Among crystals that contain selenium: a crystal with a specified mean nearest-neighbour distance

This brief searches 11 crystals that contain selenium for a mean nearest-neighbour distance of 2.626 Å within 0.020 Å. Candidates are calculated one by one with PBE in VASP 6.6.1.

The candidates are listed below with their mean atomic mass, which is already known.

| candidate | structure | mean atomic mass (u) |
|---|---|---|
| Zn5Se4S | R3m | 67.5 |
| Ni5CuSe6 | R-3 | 69.2 |
| Zn4PbSe5 | I4/mmm | 86.4 |
| InTlCu2Se2S2 | C2 | 83.5 |
| TiSnSe4 | I-4m2 | 80.4 |
| AlAuSe2 | P6_3/mmc | 95.5 |
| ZnCdSeS | I2_12_12_1 | 72.2 |
| ZnGa2Se4 | I-4 | 74.4 |
| Mg3HgGe2Se8 | C2 | 75.0 |
| Sn2SeS | R-3m | 87.1 |
| LaCeTa2Se2 | P4mm | 133.1 |

The choice is guided by earlier results for crystals that contain selenium: where the mean atomic mass is higher, the mean nearest-neighbour distance is mostly larger too.

1. The search starts with InTlCu2Se2S2, which gives 2.418 Å.
2. The last result is too low, so a crystal with a higher mean atomic mass comes next: Sn2SeS, at 87.1 u. It gives 2.958 Å.
3. Too high, so the search moves to a lower mean atomic mass and takes Zn4PbSe5, with 86.4 u. The result is 2.627 Å.

That matches the target of 2.626 Å within the tolerance, so this is the crystal looked for, found after three runs.